For AlNi (R-3m), I searched for the biaxial strain in the (0001) plane that gives a Fermi velocity of 6.84 ×10⁵ m/s within 0.02 ×10⁵ m/s, using calculations with r2SCAN in VASP 6.6.1. The settings available to me were 0, +1.5, +3 and +4.5 %, and no others.

At 0 %, where I began, the value came out as 6.69 ×10⁵ m/s. The starting setting was already at the limit of the range, and the value was too low, so only one direction was left to search. The run with +1.5 % gave 6.85 ×10⁵ m/s. That is close enough to the target of 6.84 ×10⁵ m/s, and the search ended after two runs. If I interpolate between the runs, exactly 6.84 ×10⁵ m/s would be reached at about +1.41 %.